We want to find, among 9 crystals of four elements, one with a longitudinal speed of sound of 3.985 km/s give or take 0.100 km/s. Each candidate is calculated in turn using UPET with PET-MAD-S 1.6. Each candidate's volume per atom is known from previous calculations and is listed below.

<table>
<tr><th>candidate</th><th>structure</th><th>volume per atom (Å³)</th></tr>
<tr><td>AlGaSbP</td><td>Cm</td><td>24.49</td></tr>
<tr><td>Al3GaPN3</td><td>P1</td><td>12.64</td></tr>
<tr><td>NbSi3Ge2C2</td><td>P3m1</td><td>16.16</td></tr>
<tr><td>K2Ge2SbP</td><td>P3m1</td><td>28.57</td></tr>
<tr><td>GaTlAsP</td><td>Pmm2</td><td>25.13</td></tr>
<tr><td>In2AuSn2Sb</td><td>R3m</td><td>27.47</td></tr>
<tr><td>Ti3Al2WC2</td><td>P3m1</td><td>13.61</td></tr>
<tr><td>TaNb3Bi2As2</td><td>Cm</td><td>20.10</td></tr>
<tr><td>AlGa2SbP2</td><td>P3m1</td><td>23.03</td></tr>
</table>

Earlier results for crystals of four elements show that those with a larger volume per atom mostly have a lower longitudinal speed of sound. This guides which candidate to try next.

Our first calculation is for AlGa2SbP2, with a result of 5.330 km/s.

Too high, so we pick a candidate with a larger volume per atom. In2AuSn2Sb has 27.47 Å³ and gives 2.974 km/s.

From the last two results, a linear estimate gives a volume per atom of about 25.56 Å³. GaTlAsP, at 25.13 Å³, is the closest remaining candidate, and the calculation gives 4.032 km/s.

Since the value is within the tolerance, this is the crystal the search was meant to find.